**On the biaxial strain in the (0001) plane needed for a given volume per atom in Si3Ge2Sn (P3m1)**

The question here is the biaxial strain in the (0001) plane at which Si3Ge2Sn (P3m1) attains a volume per atom of 24.6 Å³, within 0.1 Å³, and it is answered by calculations with PBEsol in GPAW 26.7.0. Runs could be performed at 0, +1.2, +2.4 and +3.6 % and at no other settings.

To begin with, a run at 0 % gives 23.2 Å³. The value so far was too low. Since stretching a crystal usually gives it more volume, the next run moved to +2.4 %, which gave 24.1 Å³. The last two runs, joined by a straight line, point to about +3.7 %. The closest available setting, +3.6 %, gives 24.5 Å³. At +3.6 %, with 24.5 Å³, the target of 24.6 Å³ is met.